# Setting biaxial strain in its plane so that SnSe (single layer) has the wanted electron affinity

Question: at which biaxial strain in its plane does the electron affinity of SnSe (single layer) reach 3.40 eV, within 0.01 eV? Answered with HSE06@PBE calculations in GPAW. Before the calculations, each structure was relaxed using PBE. Only the settings 0, +1.2, +2.4 and +4.8 % are open for runs.

The first run, at 0 %, gives 3.24 eV. The first run used a setting at one end of the available range, and its value came out too low. Only settings on one side remain, so the next run uses +1.2 %. It gives 3.32 eV.

On a straight line through the last two runs, the target falls at about +2.4 %. The run at +2.4 %, closest to that, gives 3.40 eV. This meets the target within the tolerance, and no further runs are needed.